## Looking for a target volume per atom among crystals that contain arsenic

This search goes through 10 crystals that contain arsenic to find one with a volume per atom of 18.443 Å³, within 0.500 Å³. The volume per atom is calculated for one candidate at a time, using SevenNet-0 in SevenNet 0.13.0. The table below gives the mean atomic mass of each candidate, which is known beforehand.

| candidate | mean atomic mass (u) |
|---|---|
| InAs (rock salt) | 94.9 |
| Ga2Sb2As3P (R3m) | 79.8 |
| ErAs (zinc blende) | 121.1 |
| Ga3InAs4 (P-43m) | 78.0 |
| MnPdAs (P-62m) | 78.8 |
| Sn2AsP (P4/mmm) | 85.8 |
| VMnAs (P4/nmm) | 60.3 |
| Sr2Ti2As2OF2 (I4/mmm) | 52.8 |
| KSrFe4As4 (C2/m) | 65.0 |
| Ga6Sb2AsP3 (Pm) | 69.1 |

In earlier results for crystals that contain arsenic, the crystals with a larger volume per atom were mostly the ones with a higher mean atomic mass, so we use the mean atomic mass to guide the search. Our first calculation is for Ga3InAs4. The result is 25.164 Å³. To bring the value down, we choose a crystal with a lower mean atomic mass, namely Sr2Ti2As2OF2 (52.8 u). The result is 18.303 Å³. This is close enough to the target of 18.443 Å³, so the search ends with this crystal after two runs.